For CdSnSb2 (R3m), we search for the biaxial strain in the (0001) plane that brings the density to 5.831 g/cm³. A result within 0.020 g/cm³ counts as a match. The method is PBEsol, and the program is VASP. The runs are limited to -4.5, -3, -1.5 and 0 %.

We begin with a run at 0 %. It gives 5.732 g/cm³. It is known that stretching a crystal usually lowers its density. The current value is too low, so the next setting was -1.5 %. This run gave 5.833 g/cm³. This is within the tolerance of the target, so the search ends.